## Finding the biaxial strain in the (0001) plane that gives SiGe7C8 (P3m1) a chosen in-plane stress

In this search, the setting that changes is the biaxial strain in the (0001) plane, and the goal is an in-plane stress of 3.43 GPa for SiGe7C8 (P3m1), within 0.40 GPa. All runs use GFN1-xTB in tblite. It helps to keep in mind that the calculations cover just -1.6, -0.8, +0.8 and +1.6 %, and nothing beyond these settings.

We begin at +0.8 %, which gives 2.01 GPa.

The value so far is too low. Since more stretching needs more tensile stress, the next setting to try is +1.6 %, on the side this points to. It gives 3.47 GPa.

With this, the target of 3.43 GPa is met within the tolerance, and no further runs are needed.